To find a crystal among 10 crystals of three elements with a maximum zone-centre phonon frequency without LO shift of 3096 cm⁻¹ to within 30 cm⁻¹, sequential rVV10 calculations were carried out in the unnamed plane-wave code. The following table lists the candidates together with their volume per atom, taken from earlier calculations.

| candidate | structure | volume per atom (Å³) |
|---|---|---|
| InSbSe3 | R3m | 27.36 |
| SbTeS2 | P1 | 28.36 |
| In2SeS | R3m | 28.89 |
| TeH8C13 | P2/c | 11.31 |
| NbVS4 | P-6m2 | 19.10 |
| W2MoS6 | P3m1 | 18.54 |
| CrBN2 | P-6m2 | 13.16 |
| GeSb2Se4 | R3m | 27.25 |
| ZrNb3S8 | P-3m1 | 20.57 |
| GaInS2 | P6_3mc | 24.84 |

The selection relied on a trend observed earlier for crystals of three elements: where the volume per atom was larger, the maximum zone-centre phonon frequency without LO shift was mostly lower.

1. First, 260 cm⁻¹ was obtained for In2SeS.
2. This result was too low, so a crystal with a smaller volume per atom was taken next: TeH8C13, with 11.31 Å³, gave 3110 cm⁻¹.

The search among crystals ended here, as this candidate matched the target within the tolerance.